# A hunt through crystals that contain sulfur for a given minimum direct gap

The task: find, among 14 crystals that contain sulfur, a crystal whose minimum direct gap comes within 0.070 eV of 1.124 eV. VASP 6.6.1 computes one candidate after the other with G0W0@PBE. Before these calculations, r2SCAN+D3(BJ) relaxes the crystal structures. We already know the mean atomic mass for all candidates. Here are the values.

```
candidate,structure,mean atomic mass (u)
SnSeS,P6_3mc,76.58
Mo2TeSe2S,P3m1,84.92
BaS2,Cmmm,67.15
In2SeS,P-3m1,85.17
NbS2Cl2,C2/m,45.59
Bi2S3,R-3m,102.83
Ga4TeSeS2,P3m1,68.70
WMoSeS3,Cm,75.82
ZrSn2S6,P-3m1,57.89
CuBiSCl2,Cmcm,75.10
Zr2HfSe3S3,P3m1,77.11
SiSnS4,P3m1,45.84
Al2SeS,P-3m1,41.25
WMoSe3S,Pm,91.46
```

Earlier data on crystals that contain sulfur suggest that the mean atomic mass and the minimum direct gap move apart: a higher mean atomic mass mostly comes with a smaller minimum direct gap. The choice of candidates follows this.

We begin with BaS2, which gives 2.796 eV. To bring the value down, we try Bi2S3, with a mean atomic mass of 102.83 u, which is higher. It returns 1.094 eV. This is the crystal the search is after, found after two runs.